Search among crystals of two elements for a set mean nearest-neighbour distance

The search covers 12 crystals of two elements, and ends when a candidate with a mean nearest-neighbour distance of 2.4412 Å, within 0.0100 Å, is found. Each PBEsol calculation is done in Quantum ESPRESSO 7.5. Known values of mean atomic mass for the candidates are as follows.

\begin{tabular}{lrr}
\hline
candidate & structure & mean atomic mass (u) \\
\hline
FeCo5 & P2/m & 58.4 \\
ZnNi3 & Cu3Au type & 60.4 \\
YPt5 & P6/mmm & 177.4 \\
HfTi & Pmm2 & 113.2 \\
Co3Cu & R-3m & 60.1 \\
CoIr & WC type & 125.6 \\
BiO2 & I4\_1/amd & 80.3 \\
AlAg & Pmmn & 67.4 \\
Zn3Au & Cu3Au type & 98.3 \\
Hf2Hg & I4/mmm & 185.9 \\
HfAs & rock salt & 126.7 \\
AlRu7 & Fm-3m & 91.8 \\
\hline
\end{tabular}

Earlier results for crystals of two elements show that those with a higher mean atomic mass mostly have a larger mean nearest-neighbour distance, which guides the choice of candidate. The first candidate is ZnNi3, with a mean nearest-neighbour distance of 2.4879 Å. As the result is too high, the search moves to a lower mean atomic mass, choosing FeCo5 (58.4 u). This gives 2.4461 Å. With this result the crystal sought has been found, and the search ends.